# Screening crystals that contain gallium for a target Young's modulus

Here we search for a Young's modulus of 93 GPa, within 8 GPa, among 14 crystals that contain gallium. Candidates are calculated one at a time with PBEsol in GPAW 26.7.0.

The following table shows the volume per atom for all candidates, known from earlier calculations.

| candidate | volume per atom (Å³) |
|---|---|
| AlGaIn2SeS3 (Pm) | 21.9 |
| GaPt3 (Cu3Au type) | 14.7 |
| MnGaCo2 (Heusler) | 11.3 |
| LiGa2 (P6/mmm) | 16.7 |
| GaIn3Sb2As2 (Cm) | 29.7 |
| Ga2BSb3 (P3m1) | 24.8 |
| CaLiGa (P-6m2) | 22.7 |
| Li4Ga4Si3Ge (P-43m) | 17.0 |
| ZnBeGaCuS4 (I-4) | 17.5 |
| Ga4Ge2SeS (I-4) | 23.0 |
| Rb2GaInSe4 (I-42m) | 28.6 |
| AlGa2InS6 (R3) | 18.8 |
| AlGaCo (half-Heusler) | 14.7 |
| AlGaAu (half-Heusler) | 18.3 |

Earlier results tell us something useful here: among crystals that contain gallium, the Young's modulus is mostly lower when the volume per atom is larger. The choice of candidates follows this trend.

We start with Rb2GaInSe4. Its Young's modulus is 33 GPa. We need a higher result, which points to a smaller volume per atom. Ga4Ge2SeS, with 23.0 Å³, gives 83 GPa. From a linear estimate based on the last two runs, the target should lie at a volume per atom near 21.9 Å³. The closest candidate left is AlGaIn2SeS3, with 21.9 Å³. Its result is 58 GPa. The result for AlGaIn2SeS3 is further off, although the rule of thumb said otherwise. This shows that the volume per atom does not tell the whole story. We go on. We need a higher result, which points to a smaller volume per atom. AlGa2InS6, with 18.8 Å³, gives 93 GPa. This lies within the tolerance of the target, so we have found our crystal.